### Control of the minimum direct gap of SnS2 (CdI2 type) by the number of layers

Which number of layers gives SnS2 (CdI2 type) a minimum direct gap of 1.549 eV, within 0.005 eV? Runs with LDA in Quantum ESPRESSO settle the question. The crystal structures were relaxed with PBE+D3(BJ) beforehand. Calculations are available only at the following settings: 1, 2, 3 and 4 layers.

The first run, at 4 layers, gives 1.500 eV. A value that is too low at an extreme setting leaves one direction open. The search moves to 2 layers, which gives 1.551 eV. The result meets the target of 1.549 eV within the tolerance, so no further run is needed. The search took two runs.